Using VASP 6.6.1 and PBE+D3(BJ), the effective hole mass of 11 sheets that contain tungsten is calculated candidate by candidate until one reaches 1.033 mₑ within 0.020 mₑ.

Here are the candidates together with their band gap, taken from earlier calculations.

| candidate | form | band gap (eV) |
|---|---|---|
| W2MoTeS5 | 2 layers | 1.05 |
| WMo2Se2S4 | 2 layers | 1.22 |
| WMoS4 | single layer | 1.79 |
| W2MoS6 | 2 layers | 1.30 |
| WMoSe3S | 3 layers | 0.79 |
| W5Se4S6 | 2 layers | 1.33 |
| W2TeS3 | single layer | 1.61 |
| W2TeSe3 | single layer | 1.46 |
| Cu2WS4 | 2 layers | 1.53 |
| WMo3S8 | single layer | 1.79 |
| W3MoTeS7 | single layer | 1.71 |

To guide the choice, we use a trend from earlier results for sheets that contain tungsten: those with a larger band gap mostly have a smaller effective hole mass.

1. We begin with WMo2Se2S4 and obtain 1.056 mₑ.
2. Too high, then. Next is W2MoS6, whose band gap of 1.30 eV is larger, and it yields 1.055 mₑ.
3. To bring the result down, the search picks a crystal with a larger band gap: W5Se4S6 (1.33 eV). It gives 1.019 mₑ.

Here we have found the crystal in question, and no further run is needed.